Search of crystals that contain gallium by band gap

Task: among 9 crystals that contain gallium, find one with a band gap of 5.766 eV, within 0.200 eV. Each candidate is calculated in turn with WC in GPAW. All structures had been relaxed with r2SCAN first. That is a different method from the one used here. For every candidate, the mean atomic mass is already available:

| candidate | structure | mean atomic mass (u) |
|---|---|---|
| GaCdCuO3 | P3m1 | 48.9 |
| YSc2GaN4 | Cm | 38.1 |
| GaIn3Sb3P | Amm2 | 101.3 |
| BaGa2H2 | P-3m1 | 55.8 |
| AlGaAg2S4 | I-4 | 55.1 |
| Na3GaF6 | Fm-3m | 25.3 |
| Ba2TaGaO6 | Fm-3m | 62.1 |
| GaWP | C2 | 94.8 |
| TaGaO4 | C2/m | 52.4 |

Earlier results for crystals that contain gallium show that a higher mean atomic mass mostly goes with a smaller band gap. We use this to choose.

First candidate: TaGaO4. Result: 4.149 eV.

That is too low. So a crystal with a lower mean atomic mass is next: YSc2GaN4, with 38.1 u. It gives 0.594 eV.

The rule of thumb did not hold for YSc2GaN4. Its result moved away from the target. The mean atomic mass is not all that counts. The search goes on. To raise the result, we choose a lower mean atomic mass. The candidate Na3GaF6 (25.3 u) gives 5.648 eV.

This is the crystal we were looking for.